Task: find which of 10 crystals of 5 elements has a band gap of 5.801 eV, within 0.100 eV. Band gap calculated one candidate at a time with PBE0@PBE in GPAW. Before the runs, all structures had been relaxed with LDA. Table of candidates with mean atomic mass, known in advance:

```
candidate,structure,mean atomic mass (u)
CsZnBAs2O8,P-1,37.46
Ba6Na2TaBiO12,R-3,65.99
Ba6Na2BiSbO12,R-3,63.30
Cs4GeSnPb2I12,Pm,133.01
ZrSi2GeN4O2,P1,30.80
CsZnBP2O8,P-1,30.70
NaLiTaNbO6,R3,39.98
Ba6Na2BiAsO12,R-3,61.17
Zn2AlGa2InO8,Pm,38.57
Li2SnBiAsS6,P3,55.35
```

Earlier results for crystals of 5 elements show that a higher mean atomic mass mostly goes with a smaller band gap. This guides the choice of candidates here.

Start with Ba6Na2TaBiO12: 4.609 eV. This is too low, so the next candidate has a lower mean atomic mass: NaLiTaNbO6, with 39.98 u. It gives 5.869 eV. That meets the target of 5.801 eV, so this crystal is the one looked for. Stopped after two runs.